Crystals that contain germanium: selection by minimum direct gap

Objective: a minimum direct gap of 1.862 eV ± 0.090 eV among 10 crystals that contain germanium. Method: TPSS in VASP 6.6.1, one candidate per run. All structures were first relaxed with PBE and then used as input.

The known mean atomic mass of each candidate is listed below.

```
candidate  structure  mean atomic mass (u)
SiGe2         Pmn2_1                 57.78
SiGe            Pmma                 50.36
Ge2SnTe3       P-3m1                107.80
SiGe              Cm                 50.36
NbInGe2O6       Amm2                 44.90
HfTiGe2O6       Pmm2                 46.76
Ga4GeO8         C2/m                 36.89
Si3Ge           P3m1                 39.22
HfZn2GeO6         R3                 47.79
MgGeN2        Pna2_1                 31.24
```

In earlier results for crystals that contain germanium, mean atomic masses and minimum direct gaps mostly moved in opposite directions: a higher mean atomic mass, a smaller minimum direct gap. This trend guides the selection here.

The first candidate is SiGe (Cm). Its minimum direct gap comes out as 0.587 eV.

This is too low, so a crystal with a lower mean atomic mass is next: MgGeN2, with 31.24 u. It gives 2.596 eV.

The last two results, joined by a straight line, point to a mean atomic mass of roughly 38.23 u. Next: Si3Ge (39.22 u), result 0.739 eV.

Linear estimate from the last two points: mean atomic mass about 34.39 u. The closest remaining candidate is Ga4GeO8, at 36.89 u, which yields 2.147 eV.

Result of four runs: the target of 1.862 eV was not reached. According to the data collected and the rule used to choose candidates, the wanted crystal should have its mean atomic mass between 36.89 u and 39.22 u. No untried candidate lies in that interval. The nearest value was 2.147 eV, for Ga4GeO8.